Here we look for a pressure that brings the minimum direct gap of CdHgPBr (Pmm2) to 1.208 eV. The tolerance is 0.020 eV. The runs use WC in FLEUR MaX-R8.1. Before these calculations, the structures had been relaxed with PBEsol. Only a fixed set of settings can be run: 0, 2, 4, 6 and 8 GPa.

The first try is at 0 GPa, and it gives 1.053 eV. Since the first setting was at the end of the list and gave a value that is too low, the remaining settings all lie on one side. We take 4 GPa. The result is 1.204 eV. That is within the tolerance, so the search stops here.